Using GPAW with PW91, we calculate the ionisation energy of 10 films that contain phosphorus one at a time, until one reaches 5.28 eV within 0.02 eV. We take the crystal structures as relaxed earlier with PBE. From earlier calculations, the band gap of each candidate is already known. The values are listed below.

<table>
<tr><th>candidate</th><th>crystal structure</th><th>film</th><th>band gap (eV)</th></tr>
<tr><td>GaIn2As2P(100)</td><td>Imm2</td><td>4.2 Å</td><td>1.6</td></tr>
<tr><td>Al2Ga4Sb4AsP(010)</td><td>–</td><td>9 Å, P at the surface</td><td>0.7</td></tr>
<tr><td>Ga2AsP(110)</td><td>Pmc2_1</td><td>3.4 Å</td><td>2.0</td></tr>
<tr><td>Cd2Si2As3P(11-20)</td><td>–</td><td>8 Å, P at the surface</td><td>0.4</td></tr>
<tr><td>Al5Ga5In5As9P6(010)</td><td>–</td><td>10 Å, P at the surface</td><td>0.8</td></tr>
<tr><td>In2AsP(11-20)</td><td>R3m</td><td>4.3 Å</td><td>1.7</td></tr>
<tr><td>Ga5InAs3P3(10-10)</td><td>P31m</td><td>12.0 Å</td><td>1.3</td></tr>
<tr><td>GaInAsP(010)</td><td>Cm</td><td>6.2 Å</td><td>0.6</td></tr>
<tr><td>Ga2PN(11-20)</td><td>P3m1</td><td>5.3 Å</td><td>1.0</td></tr>
<tr><td>GaAlP2(11-20)</td><td>P3m1</td><td>7.8 Å</td><td>2.0</td></tr>
</table>

In earlier results for films that contain phosphorus, crystals whose band gap is larger mostly have an ionisation energy that is higher. This gives us a reasonable order in which to try the candidates.

The first candidate is Ga5InAs3P3(10-10), and its ionisation energy comes out as 5.21 eV. This is too low, so we turn to a crystal with a larger band gap: In2AsP(11-20), whose band gap is 1.7 eV. It gives 5.30 eV. The result lies within the tolerance, which makes this the crystal sought. No further candidates need to be checked.